## Search for the pressure that gives Ba3WS6 (Fm-3m) a target volume per atom

The question is at which pressure the volume per atom of Ba3WS6 (Fm-3m) reaches 26.9 Å³, within 0.1 Å³. Calculations with PET-OMAD-S in UPET 0.3.1 answer it. The set of accessible settings is limited to 0, 1.5, 3 and 4.5 GPa.

A first run at 0 GPa gives 28.3 Å³. Status: the value is too high. Known relation: pressure lowers the volume per atom. Next setting: 3 GPa. Result: 26.9 Å³. The tolerance is met. The search concludes with two runs in total.